# Pressure required for a target density in Mo4Te4Se3S (Cm)

Question: at which pressure does the density of Mo4Te4Se3S (Cm) reach 7.83 g/cm³, within 0.05 g/cm³? The answer is obtained from rev-vdW-DF2 calculations in VASP. Calculations are available only at 0, 2, 4, 6 and 8 GPa.

Starting at 0 GPa, the value obtained is 7.10 g/cm³. The result is too low. The next setting, 2 GPa, was taken on the side indicated by the fact that pressure raises the density. It gave 7.42 g/cm³. A straight line through the last two results puts the target near 4.6 GPa. At 4 GPa, the nearest setting available, the value is 7.65 g/cm³. By a linear estimate from the two latest runs, the target lies at about 5.6 GPa. The run is made at 6 GPa, the nearest possible setting, and gives 7.85 g/cm³. This is within the tolerance of the target, and the search ends.